Using PET-OMAD-S in UPET, I search for the share of Sb replaced by Se at which the lattice parameter c of GaInSb2 (P3m1) equals 7.08 Å, within 0.01 Å. For this question, I am limited to 0, 5.56, 12.5 and 25 %.

At 5.56 % the calculation gives 7.35 Å.

The value is too high. With only one run I cannot tell in which direction to move, so I try 25 % next and obtain 7.09 Å. That meets the tolerance, and the search is complete.